Strain along [100] under uniaxial stress required for a given uniaxial stress of ScInCdO4 (Imma)

The task is to determine the strain along [100] under uniaxial stress at which the uniaxial stress of ScInCdO4 (Imma) reaches 4.1 GPa, within 0.4 GPa. This is addressed by calculations with MACE-MPA-0 in MACE 0.3.16. Only the following settings can be evaluated: -3, -1.5, +1.5 and +3 %.

At -1.5 %, the initial run gives -2.1 GPa. At this stage the result is too low. It is known that more stretching needs more tensile stress. The search therefore moves to +1.5 %, where the value is 2.1 GPa. A linear estimate from the last two runs places the target near +2.9 %. The run is therefore made at +3 %, the closest available setting, and gives 4.1 GPa. This satisfies the tolerance, and the search is concluded.